## Adjusting biaxial strain in the (001) plane to set the in-plane stress of Si2GeSn (P-4m2)

Calculations with MACE-MPA-0 in MACE 0.3.16 were used to find the biaxial strain in the (001) plane at which the in-plane stress of Si2GeSn (P-4m2) came to -1.392 GPa, to within 0.100 GPa. Runs were available for -1.5, -0.75, +0.75 and +1.5 %, and only for these.

The search began at -0.75 %, which gave -0.699 GPa.

The value so far was too high. Because more stretching needs more tensile stress, the next run used -1.5 %, which gave -1.420 GPa.

Since this met the target within the tolerance, the search was complete after two runs.